Target: a minimum direct gap of 2.500 eV, within 0.200 eV, among 15 crystals that contain oxygen. Each candidate is calculated separately with RPBE+D3 in GPAW 26.7.0. Structures: relaxed earlier with PBEsol, then used as they were. For reference, the mean atomic mass of each candidate, known beforehand:

```
candidate  structure  mean atomic mass (u)
AlGa3O6           Cm                    33
MgZn5O6           R3                    37
Ge2SnO6         C222                    40
Al3GaO6           R3                    25
Ba3SeO2       I4/mmm                    87
SiO2          P3_121                    20
MgSnO2        P2_1/m                    44
MgO        rock salt                    20
Ba3TeO2       I4/mmm                    95
SnSiO4        P2_1/c                    35
SnCO4           P2_1                    32
SiO2          P3_221                    20
Ga2O3           R-3c                    37
SiO2           I-42d                    20
GeSnO2        P2_1/m                    56
```

The choice leans on earlier results for crystals that contain oxygen, where a higher mean atomic mass has mostly meant a smaller minimum direct gap.

I started with SiO2 (P3_221), which gives a minimum direct gap of 6.351 eV. That's too high, so next is a crystal with a higher mean atomic mass: GeSnO2, at 56 u. It gives 1.983 eV. The last two results, joined by a straight line, point to a mean atomic mass of about 52 u. Among the candidates left, MgSnO2 is nearest, with 44 u, and gives 2.421 eV. This crystal fits the target of 2.500 eV. The search ends here.